For TiWO5 (Pmn2_1), we look for the biaxial strain in the (001) plane that gives an in-plane stress of -3.718 GPa, to within 0.600 GPa. Each run is a PET-OMAD-S calculation in UPET. The choice is restricted to -2.4, -1.2, +1.2 and +2.4 %, since these are the only settings at which a run can be made.

Starting at +1.2 %, we find 2.950 GPa. So far the value is too high. Physics gives a clear hint here: more stretching needs more tensile stress. Following that hint, we move to -2.4 % and obtain -6.953 GPa. By a straight-line estimate from the two latest runs, we need about -1.2 %. The closest setting is -1.2 %, which gives -3.369 GPa. This meets the tolerance, and no further runs are needed.

To keep track of the procedure, the table below shows every run in turn, from the first to the last.

| strain (%) | in-plane stress (GPa) |
|---|---|
| 1.2 | 2.950 |
| -2.4 | -6.953 |
| -1.2 | -3.369 |